Here I determine, with PET-MAD-S 1.6 calculations in UPET 0.3.1, the biaxial strain in the (001) plane at which LiInIr4O8 (F-43m) has a density of 10.02 g/cm³ within 0.01 g/cm³. My calculations cover -2, -1, 0, +1 and +2 % and nothing else.

Starting at -1 %, I get 10.17 g/cm³. Because stretching a crystal usually lowers its density and the current value is too high, the next setting to try is 0 %. It gives 10.09 g/cm³.

From a straight line through the last two points, the target should lie at about +0.9 %. The closest setting I can use is +1 %, and it gives 10.02 g/cm³. It meets the target of 10.02 g/cm³ within the tolerance, so I made no further runs.